# Density of BaCaTi2O6 (Pmm2) as a function of biaxial strain in the (100) plane

The question is at which biaxial strain in the (100) plane the density of BaCaTi2O6 (Pmm2) reaches 4.76 g/cm³, within 0.02 g/cm³. We answer it with MACE-MPA-0 calculations in MACE. Only the settings -2.4, -1.2, 0, +1.2 and +2.4 % can be used here, so any value in between has to be judged from these runs.

Starting at +2.4 %, we obtain 4.68 g/cm³. At this point the result is too low. It is known that stretching a crystal usually lowers its density. Following that, the next run uses +1.2 %, and the value there is 4.76 g/cm³. This falls inside the tolerance, so no further runs are needed. In total the search took two runs.